### Matching a required density of states near the Fermi level within a set of films with (111) faces that contain iridium

From 13 films with (111) faces that contain iridium, a crystal is to be identified whose density of states near the Fermi level is 1.105 states/eV per atom, within 0.030 states/eV per atom. The density of states near the Fermi level is obtained one candidate at a time from PBEsol calculations in VASP.

For each candidate, the mean nearest-neighbour distance has already been calculated. The values are as follows.

```
candidate       crystal structure                     film  mean nearest-neighbour distance (Å)
Ir3Si4Ge2(111)                  –  10 Å, Ge at the surface                                 2.44
Ir3Mo(111)             Cu3Au type                   11.1 Å                                 2.65
HfTaIr6(111)                    –   9 Å, Ta at the surface                                 2.66
Cs2IrCl6(111)               Fm-3m                   17.5 Å                                 2.60
IrRu2Ge3(111)                   –  14 Å, Ir at the surface                                 2.48
Ti2Al3Ir3(111)                  –   9 Å, Ir at the surface                                 2.57
Al2Ir3Si4(111)                  –  10 Å, Al at the surface                                 2.41
Pd2Ir3(111)                     –  11 Å, Pd at the surface                                 2.68
Ir(111)                         –  11 Å, Ir at the surface                                 2.68
ZrHfIr6(111)                    –   9 Å, Zr at the surface                                 2.72
HfIr3(111)             Cu3Au type                    6.8 Å                                 2.71
Rh3Ir2(111)                     –  11 Å, Ir at the surface                                 2.66
IrSi2(111)                      –  10 Å, Si at the surface                                 2.43
```

Since earlier results for films with (111) faces that contain iridium show that a larger mean nearest-neighbour distance mostly accompanies a higher density of states near the Fermi level, this relation serves as a guide in choosing among the candidates.

1. The first crystal calculated is IrRu2Ge3(111), with a result of 0.886 states/eV per atom.
2. The value is too low. Taking Ti2Al3Ir3(111) next, whose mean nearest-neighbour distance is 2.57 Å and thus larger, gives 0.744 states/eV per atom.
3. The value for Ti2Al3Ir3(111) departs from the target, contrary to expectation from the mean nearest-neighbour distance. Other factors evidently play a part. The search proceeds. Since the value is too low, a candidate with a larger mean nearest-neighbour distance is chosen, namely ZrHfIr6(111) (2.72 Å). The calculation gives 1.103 states/eV per atom.

This lies within the tolerance, and the crystal is accordingly the one sought.